## Finding the strain along [001] under uniaxial stress that gives NiPtIr2Si4 (Pm) its target volume per atom

The question for NiPtIr2Si4 (Pm) is at which strain along [001] under uniaxial stress its volume per atom reaches 14.233 Å³, within 0.010 Å³. We answer it with PBE calculations in VASP. For this study, runs are limited to 0, +1.5, +3 and +4.5 %, with nothing in between.

Our first run is at +4.5 %. It comes out at 14.433 Å³.

So far the result is too high. We know that stretching a crystal usually gives it more volume, so that points to +1.5 % as the next setting. It gives 14.308 Å³.

A straight line through the last two runs reaches the target at about -0.3 %. The nearest available setting is 0 %, which gives 14.239 Å³.

The search ends here, since this is within the tolerance. Total: three runs.